The task in this exercise is to find the biaxial strain in the (110) plane that brings the minimum direct gap of Ba2ZrSnO6 (P4/mmm) to 3.902 eV, to within 0.040 eV, using PBEsol as implemented in ABINIT 10.8.3. Calculations are available only at the following settings: -2.4, -1.2, 0, +1.2 and +2.4 %.

At 0 %, the first result is 3.499 eV.

So far the value is below the target. A second point at -2.4 % gives 3.901 eV. With this result inside the tolerance, the search ends after two runs.